Among 12 films with (11-20) faces, one with an electron affinity of 3.777 eV is wanted, to within 0.070 eV. The electron affinity is obtained for each candidate in turn with PBEsol, using SIESTA 5.4.2. All crystal structures were relaxed beforehand with r2SCAN. Values of the band gap for all candidates, obtained in earlier calculations, are collected in the table below.

```
candidate         crystal structure             film  band gap (eV)
Al2SbP(11-20)                  P3m1           18.4 Å          0.695
AlGaInAs3(11-20)               P3m1            8.3 Å          1.188
ScInN2(11-20)                  P3m1            7.1 Å          1.409
AlBSbN(11-20)                  P3m1            6.8 Å          0.278
Al4Sb3As(11-20)                 R3m            8.5 Å          0.851
Zn4HgTe5(11-20)                 R3m            4.4 Å          2.342
B2PN(11-20)                     R3m            8.7 Å          0.202
ScInO3(11-20)                  P3m1           11.8 Å          2.131
Ga3AlAs4(11-20)                P3m1           10.0 Å          1.371
AlGa3InP5(11-20)                R3m            5.9 Å          0.518
Si2Ge3Sn(11-20)                P3m1  6.1 Å, H-capped          1.521
BaMgC2O6(11-20)                R-3m            5.0 Å          4.139
```

For films with (11-20) faces, previous results indicate that the band gap and the electron affinity tend to move in opposite directions, a larger band gap mostly accompanying a smaller electron affinity. The next candidate is chosen with this in mind. For Al4Sb3As(11-20), the first candidate, the electron affinity comes out at 4.020 eV. Since the result exceeds the target, Ga3AlAs4(11-20) is chosen next for its larger band gap of 1.371 eV. Its value is 3.800 eV. The search ends with Ga3AlAs4(11-20), whose value of 3.800 eV meets the target of 3.777 eV.